We search 10 crystals that contain tin for a band gap of 2.55 eV, within 0.10 eV, running r2SCAN+rVV10 in the unnamed plane-wave code on a single candidate at each step.

For each candidate, earlier calculations supply the volume per atom, shown in the table that follows.

| candidate | structure | volume per atom (Å³) |
|---|---|---|
| CdSnS2 | P4mm | 24.4 |
| Sn4Te2SeS | Pm | 29.4 |
| Li2SnN2 | P-3m1 | 9.9 |
| SnC | P6_3mc | 16.0 |
| ScAuSn | half-Heusler | 22.2 |
| SnPbTeO2 | I4mm | 19.5 |
| SnSb2Te4 | R-3m | 32.6 |
| Sr2HfSnO6 | Fm-3m | 13.6 |
| La2SnPbO6 | R-3 | 15.7 |
| CoRu5Sn6 | C2/m | 19.2 |

The search draws on earlier results for crystals that contain tin, which show that a larger volume per atom mostly comes with a smaller band gap.

We start with SnPbTeO2, which gives 0.00 eV. Too low, so we turn to Li2SnN2, whose volume per atom of 9.9 Å³ is smaller. It gives 2.57 eV. This crystal matches the target of 2.55 eV, so no further candidate is needed.